The target is a minimum direct gap of 0.72 eV, within 0.07 eV, among 10 crystals that contain potassium. The minimum direct gap is obtained for one candidate at a time from LDA calculations in Quantum ESPRESSO. For each candidate, the volume per atom has been obtained in earlier calculations. These values are as follows.

\begin{tabular}{lrr}
\hline
candidate & structure & volume per atom (Å³) \\
\hline
K2Te & antifluorite & 41.451 \\
K3ClO & Pm-3m & 24.669 \\
KLaSn2O6 & P4/mmm & 13.020 \\
K2SeO & P6\_3mc & 22.350 \\
KTiCuN2 & P-4m2 & 14.918 \\
K3P & P6\_3/mmc & 31.504 \\
KCuTe & P6\_3/mmc & 26.536 \\
KLaHf2O6 & P4/mmm & 13.335 \\
KCu2BN2 & I4/mmm & 11.081 \\
KNaH2 & P4/mmm & 17.073 \\
\hline
\end{tabular}

The choice is guided by earlier results for crystals that contain potassium, in which those with a larger volume per atom mostly have a smaller minimum direct gap.

Starting with K2SeO, the calculation gives a minimum direct gap of 0.80 eV. With the value too high, K3ClO is chosen next for its larger volume per atom of 24.669 Å³. Its result is 0.89 eV. The result for K3ClO moved away from the target, contrary to the rule of thumb, so the volume per atom is evidently not the only factor. The search continues. Since the value is too high, a candidate with a larger volume per atom follows, namely KCuTe with 26.536 Å³. The calculation gives 0.74 eV. This crystal is the one looked for, and no further candidates need to be examined.